For NbCr2 (cubic Laves), the biaxial strain in the (111) plane required for an in-plane stress of -3.3 GPa within 0.6 GPa is located by successive PBE runs in GPAW. Calculations are available only at the following settings: -2, -1, +1 and +2 %.

The first run, at +1 %, gives 3.0 GPa. The current value is too high. Since more stretching needs more tensile stress, the next run uses -2 % and gives -6.9 GPa.

A straight line through the last two runs reaches the target at about -0.9 %. The nearest available setting, -1 %, gives -3.3 GPa. This meets the target of -3.3 GPa within tolerance, and the search stops.